## AlAs (zinc blende): the pressure needed for a wanted band gap

The aim is to find the pressure at which AlAs (zinc blende) has a band gap of 1.51 eV, to within 0.01 eV. I use LDA in PySCF 2.15.1. I used structures that had already been relaxed with PBEsol. Available settings: 0, 2, 4 and 8 GPa. Calculations at other settings are not possible.

The first run, at 0 GPa, gives 1.56 eV.
My first run used the setting at one end of the range, and its result came out too high. That leaves only settings on one side, so I ran 4 GPa next, which gives 1.47 eV.
A straight line through the last two runs reaches the target at about 2.2 GPa. The nearest available setting is 2 GPa, which gives 1.51 eV.
It matches the target of 1.51 eV within the tolerance. Search complete.